The question addressed was which of 9 sheets that contain hafnium would have a band gap of 1.1 eV with a tolerance of 0.1 eV. Calculations with PBE+D3(BJ) in the unnamed plane-wave code were performed on one candidate at a time. The following table records the mean nearest-neighbour distance of the candidates, taken from calculations made earlier.

```json
[
  {"candidate": "HfPtTe2Se2", "form": "2 layers", "mean nearest-neighbour distance (Å)": 2.62},
  {"candidate": "Zr3Hf2S10", "form": "single layer", "mean nearest-neighbour distance (Å)": 2.55},
  {"candidate": "HfSe2", "form": "turned 180°, Se over Se", "mean nearest-neighbour distance (Å)": 2.67},
  {"candidate": "Hf4Se3S5", "form": "3 layers", "mean nearest-neighbour distance (Å)": 2.57},
  {"candidate": "Zr2HfSe6", "form": "2 layers", "mean nearest-neighbour distance (Å)": 2.67},
  {"candidate": "Hf4Te6SeS", "form": "single layer", "mean nearest-neighbour distance (Å)": 2.74},
  {"candidate": "Hf3Se5S", "form": "single layer", "mean nearest-neighbour distance (Å)": 2.63},
  {"candidate": "ZrHf2Se6", "form": "3 layers", "mean nearest-neighbour distance (Å)": 2.67},
  {"candidate": "ZrHfSnSe6", "form": "3 layers", "mean nearest-neighbour distance (Å)": 2.69}
]
```

The choice of candidates was guided by earlier results for sheets that contain hafnium, in which the band gap was mostly smaller where the mean nearest-neighbour distance was larger.

For HfPtTe2Se2, the first candidate, the calculated band gap was 0.0 eV.

As the value fell short of the target, the next candidate was Zr3Hf2S10, whose mean nearest-neighbour distance was smaller at 2.55 Å. The result was 1.1 eV.

The value agreed with the target of 1.1 eV, so this crystal was taken as the one sought.